Biaxial strain in the (0001) plane as a control on the strain normal to the plane of AlAg (WC type)

At which biaxial strain in the (0001) plane does the strain normal to the plane of AlAg (WC type) reach -1.3 %, within 0.2 %? I answer this question with calculations using TPSS in VASP. The available data are limited to the settings -2, -1, +1 and +2 %.

I started the search at +2 %, where the value comes out as -1.7 %. The value so far is too low. Since a crystal that is stretched in a plane usually gets thinner across it, I move to -1 %, which gives 1.1 %.

The target thus lies between the results at -1 % and +2 %, so I tried +1 %, which lies between them. It gives -0.8 %. The search ends without a setting that satisfies the tolerance. I find the target of -1.3 % enclosed by the results of the neighbouring settings +1 % and +2 %, yet both miss it by too much. The closest result is -1.7 %, for +2 %. Interpolating linearly between the two, I estimate that the target would be reached at about +1.6 %.